**Identification of a crystal with a given elastic constant C13 among crystals that contain boron**

Among 11 crystals that contain boron, one is sought whose elastic constant C13 equals 29.5 GPa to within 7.0 GPa. Candidates are calculated in turn with PET-OMat-S, using UPET.

Previous calculations have established the formation energy of all candidates. The values are collected in the table that follows.

```
candidate,structure,formation energy (eV/atom)
NaInB2C2,P-3m1,0.18
InBN2,P3m1,0.14
Al2B3As5,R3m,0.00
CoPtB2,I-4m2,-0.07
B5Sb3As2,R3m,0.28
Ti12Si4BC,P-62m,-0.63
BSb,wurtzite,0.39
Al2InB2N5,R3m,-0.59
VWB4,P-6m2,-0.47
MoB2,P6/mmm,-0.30
InBP2,P-4m2,0.05
```

For crystals that contain boron, previous results indicate that the elastic constant C13 is mostly lower where the formation energy is higher. The choice of the next candidate is based on this trend. For B5Sb3As2, the first candidate, the calculation yields 37.5 GPa. Being too high, this result points to a crystal with a higher formation energy. The choice falls on BSb (0.39 eV/atom), which yields 32.0 GPa. This crystal is the one sought, and the search concludes after two runs.